**Selection of gallium-doped crystals that contain tellurium by change in volume per atom**

Which of 14 gallium-doped crystals that contain tellurium has a change in volume per atom of −1.25 %, within 0.08 %? The change in volume per atom is calculated for one candidate at a time with rev-vdW-DF2 in VASP.

The table lists the distance to the site's neighbours of each candidate as obtained in earlier calculations.

| candidate | crystal structure | defect | mean distance to neighbours (Å) |
|---|---|---|---|
| ZrWTe2Se2 | P3m1 | Ga-doped, cell of 24 atoms | 2.7665 |
| SnPbTe2 | Amm2 | Ga-doped, cell of 24 atoms | 3.0739 |
| TaWTe4 | P-6m2 | Ga-doped, cell of 24 atoms | 2.8188 |
| GeBi2Te4 | R-3m | Ga-doped, cell of 28 atoms | 3.0182 |
| Sc2Ge2Te5 | P-3m1 | Ga-doped, cell of 36 atoms | 2.9996 |
| ScGeBiTe4 | R3m | Ga-doped, cell of 28 atoms | 3.2042 |
| Pt3TeSe5 | P3m1 | Ga-doped, cell of 36 atoms | 2.6279 |
| GeSb2Te4 | R3m | Ga-doped, cell of 28 atoms | 2.8386 |
| NbWTe2S2 | P-6m2 | Ga-doped, cell of 24 atoms | 2.8261 |
| FeTe | Cmme | Ga-doped, −2.4% biaxial strain in the (001) plane, cell of 32 atoms | 2.5984 |
| GeBiSbTe4 | R3m | Ga-doped, cell of 28 atoms | 2.8543 |
| PtGeSb2Te5 | P3m1 | Ga-doped, cell of 36 atoms | 3.0072 |
| Ge2Sb2Te5 | P-3m1 | Ga-doped, cell of 36 atoms | 3.0101 |
| ScGeSbTe4 | R3m | Ga-doped, cell of 28 atoms | 2.9323 |

Earlier results for gallium-doped crystals that contain tellurium show that those with a larger distance to the site's neighbours mostly have a smaller change in volume per atom, which guides the choice of candidates. The first candidate, Ga-doped Pt3TeSe5, gives a change in volume per atom of 0.40 %. The value is too high. Ga-doped ScGeSbTe4 is calculated next, because its distance to the site's neighbours of 2.9323 Å is larger. The result is −0.69 %. A straight line through the last two results puts the target at a distance to the site's neighbours of about 3.0887 Å. Of those left, Ga-doped SnPbTe2 comes nearest (3.0739 Å) and gives −1.24 %. This meets the target of −1.25 % within the tolerance, so the crystal is the one looked for.